## Finding a specified elastic constant C11 among crystals that contain arsenic

This protocol describes a search through 9 crystals that contain arsenic for an elastic constant C11 of 160.2 GPa, within 5.0 GPa. The candidates are calculated one by one with SevenNet at the SevenNet-l3i5 level. Earlier calculations already give the volume per atom for every candidate. These values are collected in the following table.

```
candidate  structure  volume per atom (Å³)
KCuAs       P6_3/mmc                 25.25
Nb3V3As2         R32                 15.43
Cu8Sb3As        P4mm                 15.98
GaInAsN         P3m1                 19.65
In3AsN2         P3m1                 19.69
In3SbAs2        P3m1                 31.96
Al3SbAs2       I-4m2                 25.99
EuPd2AsP        P4mm                 18.71
AlGa2AsN4      P-42m                 12.17
```

Previous results for crystals that contain arsenic suggest a rule we can use here: a larger volume per atom mostly comes with a lower elastic constant C11. We pick candidates accordingly. We start with GaInAsN and obtain an elastic constant C11 of 104.6 GPa. Too low. The next candidate should have a smaller volume per atom, so we take Nb3V3As2, whose volume per atom is 15.43 Å³. Result: 317.8 GPa. A straight line through the two latest points gives a volume per atom of about 18.55 Å³. The nearest candidate left is EuPd2AsP (18.71 Å³), which gives 159.4 GPa. Hence this crystal is the one we set out to find, and the search ends.